**Searching crystals that contain barium for a given formation energy**

Calculations with PBEsol, run in VASP, are made one candidate at a time to find which of 12 crystals that contain barium reaches a formation energy of −0.787 eV/atom, within 0.100 eV/atom. The table lists the volume per atom of each candidate, taken from earlier calculations.

| candidate | structure | volume per atom (Å³) |
|---|---|---|
| BaCd2SeC | P3m1 | 23.1 |
| Ba2TiTaO6 | Fm-3m | 13.2 |
| BaCaHf2O6 | Amm2 | 13.8 |
| Ba3HfTi2O9 | P4/mmm | 13.2 |
| Ba3SrTaNbS9 | P3m1 | 26.6 |
| BaCaF4 | R-3m | 16.5 |
| Ba2CuWO6 | Fm-3m | 13.2 |
| BaSrMg4Sb4 | C2/m | 30.7 |
| BaZnAsI | Pmm2 | 37.7 |
| BaCa2Sn3O9 | P4/mmm | 13.4 |
| BaNa4CS | P-6m2 | 24.9 |
| BaSrRu2O6 | Fm-3m | 12.3 |

Earlier results indicate that, for crystals that contain barium, the formation energy is mostly higher where the volume per atom is larger. The choice of candidates follows this pattern.

Calculating BaSrRu2O6 first gives a formation energy of −1.885 eV/atom. This is too low, so a crystal with a larger volume per atom is tried next: BaCaF4, whose volume per atom is 16.5 Å³. It gives −3.862 eV/atom. Contrary to the rule of thumb, BaCaF4 took the value further from the target. The volume per atom is clearly not all that counts, and the search continues. To bring the value up, the search moves to a larger volume per atom. With 37.7 Å³, BaZnAsI is chosen, and it gives −0.762 eV/atom. This crystal is the one that was looked for, and the search ends here.